Finding the right effective hole mass among crystals that contain nitrogen

To find which of 12 crystals that contain nitrogen reached an effective hole mass of 1.51 mₑ, within 0.04 mₑ, candidates were calculated singly with GLLB-SC in GPAW. The calculations started from structures that had already been relaxed with PBEsol.

For each candidate, the band gap was known from previous calculations. These values are collected in the following table.

```
candidate	structure	band gap (eV)
Sr6BiSbN2	Fm-3m	1.54
Si3N4	P31c	7.37
YAl2Ga4InN8	Pm	2.69
Mg2GeSnN4	Pc	3.45
AlB2N3	I-4m2	5.46
ZrGePb2N4	Cm	3.19
BaCSIN	P2_1/m	5.19
Si5GeN8	Pm	6.32
GaAlN2	Cm	4.66
HfSi5N8	F-43m	5.71
GaAlN2	R3m	4.35
Li9P2N	R-3m	2.63
```

Among crystals that contain nitrogen, a larger band gap had mostly gone together with a larger effective hole mass in earlier results. The search made use of this. AlB2N3 was calculated first. Its effective hole mass came to 0.88 mₑ. The value was too low, pointing to a larger band gap. The next candidate, Si5GeN8 with 6.32 eV, gave 1.18 mₑ. The last two points, on a straight line, placed the target at a band gap of about 7.27 eV. Among those left, Si3N4 with 7.37 eV came closest. Its result was 1.49 mₑ. This crystal met the target, and the search ended there.